Calculations with PBEsol in VASP are used to find the thickness of a film with (11-20) faces at which SrAl2 (P6/mmm) has a work function of 3.70 eV, within 0.01 eV. Runs are restricted to 6.9, 9.3, 11.6 and 13.9 Å.

At 13.9 Å, a value of 3.76 eV is obtained in the first run.

9.3 Å was chosen next and gave 3.69 eV. It was selected because the first run, made at an extreme setting, gave a value that was too high, which leaves only the settings on one side. The result is close enough to 3.70 eV, so the search is ended. In total, two runs were made.